Finding the share of Pb replaced by Sn that gives PbTe (rock salt) a wanted density

We want the density of PbTe (rock salt) to come to 7.9 g/cm³, within 0.1 g/cm³, by changing the share of Pb replaced by Sn. Calculations with PBEsol in VASP 6.6.1 show when it does. Keep in mind that runs can be done at 0, 25, 50, 75 and 100 % and nowhere in between.

A first run at 50 % gives 7.5 g/cm³. The value is too low. With only one run we cannot yet tell which direction raises it, so a second run follows at 100 %: 6.6 g/cm³.

A linear estimate from the last two runs points to about 28 %, so we run at 25 %, the closest setting, and get 7.9 g/cm³. That is close enough to the target of 7.9 g/cm³, and we are done after three runs.